### Target change in volume per atom for Rh (fcc): scan of pressure

Calculations with PBEsol in ABINIT 10.8.3 determine the pressure that brings the change in volume per atom of Rh (fcc) to -2.56 % within 0.09 %. Runs are possible only at 2, 4, 6 and 8 GPa.

First run at 2 GPa gives -0.70 %.

4 GPa is tried next, as the first run, made at the outermost setting, came out too high and left settings on one side only. Result: -1.30 %.

By a straight line through the last two runs, the target lies at about 8.2 GPa. Run at 8 GPa, the nearest available: -2.52 %.

That matches -2.56 % within tolerance, and the search stops here, after three runs.